To find a minimum direct gap of 0.962 eV within 0.090 eV among 10 crystals of space group C2/m, candidates are calculated one at a time with r2SCAN in VASP. The mean nearest-neighbour distance of each candidate, known from earlier calculations, is listed below.

```
candidate	mean nearest-neighbour distance (Å)
Y4SiO8	2.0254
LiAsSe2	2.4834
AlInCu2O4	1.8934
YSc2AlN4	2.1977
Cd4SeS3	2.7227
SrCaCd4Sb4	2.9655
Ta8Ag2O21	1.9848
Sc5InN6	2.2346
YGaN2	2.0704
TaSeN	2.1163
```

Since earlier results for crystals of space group C2/m show that a larger mean nearest-neighbour distance mostly goes with a smaller minimum direct gap, the choice follows this trend.

First, AlInCu2O4 is calculated, giving 1.502 eV.

Being too high, the result calls for a larger mean nearest-neighbour distance. YGaN2, with 2.0704 Å, gives 2.212 eV.

Against the rule of thumb, YGaN2 moved the result away from the target. The mean nearest-neighbour distance is evidently not the only factor, and the search goes on. Since the result is too high, we turn to a larger mean nearest-neighbour distance and take LiAsSe2 (2.4834 Å). It gives 0.491 eV.

This is too low, so a crystal with a smaller mean nearest-neighbour distance follows: YSc2AlN4 (2.1977 Å), which gives 1.653 eV.

Too high. The next candidate has a larger mean nearest-neighbour distance: Sc5InN6, at 2.2346 Å, gives 0.919 eV.

This result is within tolerance of the target, so this is the crystal sought.